I looked for a crystal among 10 point defects in crystals that contain carbon with a defect formation energy of 7.3 eV, within 0.2 eV, calculating the defect formation energy for one candidate at a time with PBEsol in GPAW.

For reference, the candidates and their outward shift of the neighbours, known from earlier calculations, are:

\begin{tabular}{lrrr}
\hline
candidate & crystal structure & defect & mean outward shift of neighbours (Å) \\
\hline
Al2CS & R-3m & S vacancy, cell of 27 atoms & 0.00 \\
SiGeSn2C4 & P-4m2 & Si-on-Ge antisite, cell of 32 atoms & -0.08 \\
Nb4BP2C & P-3m1 & C-on-P antisite, cell of 32 atoms & -0.12 \\
NbAlSiC & R3m & Al-on-Si antisite, cell of 28 atoms & -0.01 \\
Ti4AlInC2 & P-6m2 & Ti-on-In antisite, −1.5\% biaxial strain in the (0001) plane, cell of 32 atoms & -0.01 \\
Si2GeSnC4 & Pm & C vacancy (next to 1 Ge, 1 Si and 2 Sn), cell of 31 atoms & -0.07 \\
VInC2 & R3m & In vacancy, cell of 27 atoms & 0.02 \\
Ge7C & P3m1 & C vacancy, cell of 31 atoms & -0.17 \\
WSiC2 & P3m1 & C vacancy (next to 4 W), cell of 31 atoms & -0.28 \\
Si7SnC8 & Pm & Si vacancy (site 7 of 7), cell of 31 atoms & 0.26 \\
\hline
\end{tabular}

For point defects in crystals that contain carbon, earlier calculations show that the defect formation energy mostly rises with the outward shift of the neighbours: a larger outward shift of the neighbours usually comes with a higher defect formation energy. This guided my choice.

The defect formation energy of the C-on-P antisite in Nb4BP2C, the first candidate, is 2.5 eV.

To raise the result, I turned to the S vacancy in Al2CS, which has a larger outward shift of the neighbours of 0.00 Å. Its result is 2.3 eV.

The result of the S vacancy in Al2CS departs from the expected trend and moves away from the target, so more than the outward shift of the neighbours is involved. The search went on. Since the result falls short of the target, the next candidate has a larger outward shift of the neighbours. I took the Si vacancy in Si7SnC8 (0.26 Å) and obtained 7.3 eV.

With this result, the crystal meets the target value 7.3 eV, and no further candidates were needed.